**Searching crystals with the hcp structure for a target maximum zone-centre phonon frequency without LO shift**

Among 9 crystals with the hcp structure, one with a maximum zone-centre phonon frequency without LO shift of 185.6 cm⁻¹, within 8.0 cm⁻¹, is sought. Candidates are calculated one at a time with PET-OMAD-S in UPET. Earlier calculations give the volume per atom of each candidate, as listed below.

| candidate | volume per atom (Å³) |
|---|---|
| Pb | 30.00 |
| Rh | 13.47 |
| Rb | 86.47 |
| Na | 36.42 |
| Pt | 15.10 |
| Sc | 23.63 |
| Mg | 22.41 |
| Ru | 13.31 |
| Y | 31.33 |

Earlier results for crystals with the hcp structure link volume per atom and maximum zone-centre phonon frequency without LO shift: where the volume per atom is larger, the maximum zone-centre phonon frequency without LO shift is mostly lower. This rule guides the search.

First up is Mg, with a result of 250.5 cm⁻¹.

Too high, so the search moves to a larger volume per atom. Na, at 36.42 Å³, gives 135.1 cm⁻¹.

By a straight line through the last two results, the target lies at a volume per atom of roughly 30.29 Å³. Next is Pb (30.00 Å³), with a result of 60.8 cm⁻¹.

With Pb, the result moves away from the target despite its volume per atom. The rule of thumb is only a guide, and the search continues. Since the value is too low, Sc follows, with its smaller volume per atom of 23.63 Å³. The result is 190.0 cm⁻¹.

This crystal meets the target within the tolerance, which ends the search.